Sought: the share of Ga replaced by Al that gives Ga2In3P5 (I-4m2) a lattice parameter a of 5.738 Å, within 0.001 Å. All runs were made with PBEsol in CP2K 2026.2. No settings other than 0, 25, 50, 75 and 100 % were considered in the calculations.

The search is started at 75 %, where 5.731 Å is obtained.
The value is too low. Since one run does not show which way to go, a second run is made at 50 %. It gives 5.725 Å.
The last step went the wrong way, so 100 %, on the other side, is taken next. It gives 5.737 Å.
The deviation from the target is within the tolerance. The search was therefore closed.

For reference, all runs are collected below in the order in which they were performed.

| share replaced (%) | a (Å) |
|---|---|
| 75 | 5.731 |
| 50 | 5.725 |
| 100 | 5.737 |